Searching crystals of three elements for a given volume per atom

The task is to find, among 13 crystals of three elements, a crystal whose volume per atom is 13.269 Å³ to within 0.500 Å³. I run MACE-MPA-0 calculations in MACE 0.3.16 for one candidate after another. For every candidate I already know the mean atomic mass, as the following table shows.

\begin{tabular}{lr}
\hline
candidate & mean atomic mass (u) \\
\hline
MnCoGe2 (P6/mmm) & 65 \\
ZnCoO2 (P3m1) & 39 \\
Ni4SiGe3 (Pm) & 60 \\
Mg3ZnS4 (C2/m) & 33 \\
In4Sb3N (P-43m) & 105 \\
GaInP2 (Cm) & 62 \\
LaInPd (P-62m) & 120 \\
FeCu3Sb2 (P4mm) & 82 \\
VPt2Si3 (Pmc2\_1) & 88 \\
TaAgS2 (P6\_3mc) & 88 \\
HfSiO4 (I4\_1/amd) & 45 \\
Ta2Co7Mo4 (R3m) & 89 \\
Mg3ZnO4 (R-3m) & 25 \\
\hline
\end{tabular}

Among crystals of three elements, a higher mean atomic mass mostly goes with a larger volume per atom, as earlier results show. This tells me which candidate to try.

First I calculate FeCu3Sb2, which gives 16.044 Å³.

Since the value is too high, I choose a crystal with a lower mean atomic mass, namely MnCoGe2 at 65 u. Its result is 14.383 Å³.

From the last two results, a straight line suggests a mean atomic mass near 54 u. I take Ni4SiGe3, the nearest of those left at 60 u, and obtain 13.282 Å³.

This crystal meets the requirement, so no further candidates need to be checked.